# Matching a required effective electron mass within crystals that contain oxygen

Among 14 crystals that contain oxygen, I looked for one with an effective electron mass of 0.529 mₑ to within 0.050 mₑ, running LDA in CP2K on one candidate after the other. These runs start from structures that had already been relaxed with r2SCAN+rVV10. For each candidate, the band gap from earlier calculations is as follows.

| candidate | structure | band gap (eV) |
|---|---|---|
| Hg2MoO4 | C2/c | 1.488 |
| CdGePb2O4 | I4mm | 0.666 |
| NiH2O2 | P-3m1 | 0.876 |
| PbO | P4/nmm | 1.493 |
| Y2Ge2O5 | P-3m1 | 0.476 |
| MgCdGe2O4 | P4mm | 1.019 |
| SnO | Cmce | 1.226 |
| MgCdPb2O4 | P4mm | 0.999 |
| Ga2Ge2O5 | P-3m1 | 0.550 |
| Mg3GeO4 | Cm | 2.023 |
| GeSn3O4 | Cm | 1.272 |
| Sc2Ge2O5 | P-3m1 | 0.940 |
| MgCdSn2O4 | P4mm | 1.116 |
| GeO | Cmce | 1.686 |

For crystals that contain oxygen, earlier results link a larger band gap to a smaller effective electron mass in most cases. This is used to pick the next candidate. The first candidate is PbO, with an effective electron mass of 0.248 mₑ. To bring the value up, the next candidate has a smaller band gap: GeSn3O4 (1.272 eV). The result is 0.326 mₑ. A linear estimate from the last two points places the target near a band gap of 0.697 eV. The nearest candidate left is CdGePb2O4 (0.666 eV), which gives 2.104 mₑ. A straight line through the last two results puts the target at a band gap of about 1.203 eV. Of the remaining candidates, SnO comes closest with 1.226 eV, and it gives 0.287 mₑ. The straight line through the two most recent results crosses the target at a band gap of about 1.151 eV. MgCdSn2O4, at 1.116 eV, is the closest candidate left and gives 0.415 mₑ. From the last two results, the linear estimate is a band gap of about 1.018 eV. Among those left, MgCdGe2O4 is nearest with 1.019 eV. It gives 0.497 mₑ. That result is within the tolerance of the target, so this is the crystal the search was after.